### Picking out one of the crystals that contain bismuth by its density

The question is which of 10 crystals that contain bismuth has a density of 4.7 g/cm³, within 0.2 g/cm³. The density is calculated for one candidate at a time with PBE in CP2K. Each candidate comes with a known mean atomic mass, listed here.

```
candidate    structure  mean atomic mass (u)
LiPd2BiO4       P4/nmm                 61.59
BiAs          wurtzite                141.95
InBi              R-3m                161.90
BiSbS3              C2                 85.38
InFeBi2O6           R3                 68.46
Ba4Zn2BiSb3         Cm                125.43
Pt4Bi5P3            R3                159.85
TaBiS2            R-3m                113.51
Ca2TaBiO6       P4/mmm                 56.61
ZnBiF6             R-3                 48.54
```

In earlier results for crystals that contain bismuth, those with a higher mean atomic mass have mostly had a higher density as well, and this guides the choice here.

First up is BiSbS3, with a result of 5.1 g/cm³. As the result lies above the target, the search continues with InFeBi2O6, where the mean atomic mass is lower at 68.46 u, and obtains 8.0 g/cm³. For InFeBi2O6 the value went the wrong way despite the rule of thumb, which shows that the mean atomic mass alone does not decide the outcome. Even so, the search goes on. As the result lies above the target, the search continues with ZnBiF6, where the mean atomic mass is lower at 48.54 u, and obtains 4.7 g/cm³. That matches the target of 4.7 g/cm³, and the search ends after three runs.